# Choosing the biaxial strain in the (100) plane at which Ti5CoSb2 (I4/mcm) attains a required density of states near the Fermi level

We want the biaxial strain in the (100) plane at which Ti5CoSb2 (I4/mcm) has a density of states near the Fermi level of 1.34 states/eV per atom, within 0.01 states/eV per atom. To find it, runs are made with PBE in VASP. A run may be requested at -3, -1.5, 0, +1.5 and +3 %, but not at any other setting.

At 0 %, the starting point, the result is 1.28 states/eV per atom.
This is below the target. With only one result, the direction is not yet known, so a second run at +1.5 % is needed. It yields 1.31 states/eV per atom.
From the last two runs, a linear estimate places the target near +3.0 %. The run at +3 %, the nearest available, yields 1.34 states/eV per atom.
The value lies inside the tolerance, so the search finishes with three runs.